This example asks at which biaxial strain in the (100) plane the strain normal to the plane of Sr2HfRuO6 (I4/m) equals 2.100 %, to within 0.200 %. We answer it by calculations in SevenNet with SevenNet-0. Calculations are available only at the following settings: -2, -1, +1 and +2 %.

A first run at +2 % yields -1.870 %. The value so far is too low. Since a crystal that is stretched in a plane usually gets thinner across it, the next setting should lie on the side this indicates, so we try +1 %. It gives -0.953 %. If we draw a straight line through the last two results, it meets the target near -2.3 %. We run at -2 %, the closest setting available, and obtain 2.028 %. The result lies within the tolerance, so no further runs are needed.